The task is to determine the share of Al replaced by In that brings the volume per atom of GaAlP2 (Pm) to 20.919 Å³, allowing a deviation of 0.100 Å³. Each run is a PBEsol calculation in SIESTA. Consider only 0, 25, 50, 75 and 100 %, since runs at any other setting are not possible here.

Start with 100 %. The result is 23.084 Å³. The first value is too high, and it was obtained at an end of the range. Only one direction is left. Setting 75 % gives 22.426 Å³.

A straight line through the last two runs reaches the target at about 18 %. The nearest available setting is 25 %, which gives 21.197 Å³. The value moved toward the target but did not reach it, so we continue to 0 %. The result is 20.611 Å³. The search ends without a setting that meets the target 20.919 Å³. The results for the neighbouring settings 0 % and 25 % bracket it, yet both lie outside the tolerance. Setting 25 % comes closest, with 21.197 Å³. By linear interpolation, the target would be reached at about 13 %.